In this example, runs with PBE in VASP are made at different settings of biaxial strain in the (001) plane until the mean nearest-neighbour distance of MnSiCO (Cm) lies within 0.001 Å of 1.850 Å. Runs can be carried out at -1.5, -0.75, 0, +0.75 and +1.5 %, and at no other setting.

The search starts at 0 %. The result there is 1.858 Å. Result so far: too high. Physical basis for the next step: stretching a crystal usually moves its atoms apart. Next setting: −0.75 %, giving 1.854 Å.

A linear estimate gives about −1.50 %. The next run uses the nearest available setting, −1.5 %, and yields 1.850 Å. Since this value is within the tolerance, no further run is needed. In total, the search took three runs.